## Search for the pressure at which CsSnI2Cl (P4/mmm) reaches a target lattice parameter a

For CsSnI2Cl (P4/mmm), the pressure is varied until the lattice parameter a is 6.24 Å within 0.02 Å. All runs use PBE in GPAW. The available settings are limited to 0, 1, 2 and 4 GPa.

First run at 0 GPa: 6.35 Å.

So far the result is too high, and because pressure usually shortens the lattice parameters, the search moves to 1 GPa: 6.24 Å. That is close enough to the target, so the search stops here.